At which biaxial strain in its plane does the ionisation energy of PtSnSe4 (single layer) reach 5.60 eV, within 0.01 eV? Calculations with PBEsol in VASP 6.6.1 answer this question. At present, runs can be set up at 0, +0.75, +1.5 and +2.25 % only.

At 0 %, the first run gives 5.44 eV. A value that is too low, from a first run at an extreme setting, leaves settings on one side only. Next in line was +0.75 %, which gave 5.49 eV. A straight line through the last two runs reaches the target at about +2.40 %. The nearest available setting is +2.25 %, which gives 5.60 eV. With this, the search is complete after three runs.